Our task is to find the strain along [001] under uniaxial stress that brings the band gap of MoTeS (Cm) to 0.60 eV, within 0.01 eV. Each trial is a calculation with LDA, run in Quantum ESPRESSO. The crystal structures were relaxed beforehand with PBE+D3(BJ), a different method from the one used for these values. Only a fixed set of settings can be run: 0, +1.5, +3 and +4.5 %.

At +4.5 %, the starting point, the value comes out as 0.36 eV. The opening run, at one extreme of the settings, fell short of the target. Because of this, only settings on one side are left. We try +1.5 % next and obtain 0.53 eV. From the last two points, a straight line predicts the target at roughly +0.3 %. At 0 %, the nearest available setting, we get 0.60 eV. We are now within the tolerance, and the search is complete.